Which biaxial strain in the (0001) plane yields a volume per atom of 14.54 Å³ (within 0.04 Å³) for AlMoGe (P3_212)? We answer with PBEsol calculations in GPAW 26.7.0. Runs are possible at -1.2, 0, +1.2 and +2.4 %, and at no other setting.

At 0 %, the first calculation yields 14.80 Å³.

We know that stretching a crystal usually gives it more volume. With the current value too high, this points to -1.2 %, which yields 14.52 Å³.

We accept this result, since it falls within the tolerance around the target 14.54 Å³. The search ends after two runs.